# Search among crystals that contain aluminium for a target band gap

Which of 9 crystals that contain aluminium reaches a band gap of 1.639 eV? A deviation of up to 0.090 eV is accepted. The candidates are calculated one after the other, using PBE+D3 in SIESTA. The geometries come from a prior relaxation with PBE. Known mean atomic masses of the candidates:

| candidate | mean atomic mass (u) |
|---|---|
| Al2Ga2InSb5 (R3m) | 92 |
| Al2O3 (R-3c) | 20 |
| AlGa4P5 (I-4) | 46 |
| Al5As4P (R3m) | 47 |
| AlIn4P5 (Imm2) | 64 |
| LaAl2BiO6 (P4/nbm) | 50 |
| Al2AsP (P3m1) | 40 |
| AlGa2In2N5 (I-4m2) | 47 |
| AlCuNCl (P3m1) | 35 |

Earlier results for crystals that contain aluminium show a trend. Those with a higher mean atomic mass mostly have a smaller band gap. This guides the choice of candidates.

The search starts with Al2Ga2InSb5. The calculated band gap is 0.000 eV. The last result is too low. A crystal with a lower mean atomic mass is next. This is AlIn4P5, with a mean atomic mass of 64 u. It gives 0.959 eV. The target should lie near a mean atomic mass of 44 u, by a straight line through the last two results. AlGa4P5 has 46 u, the nearest value left. The calculation gives 1.673 eV. Its value meets the target of 1.639 eV within the tolerance. The search stops with this crystal.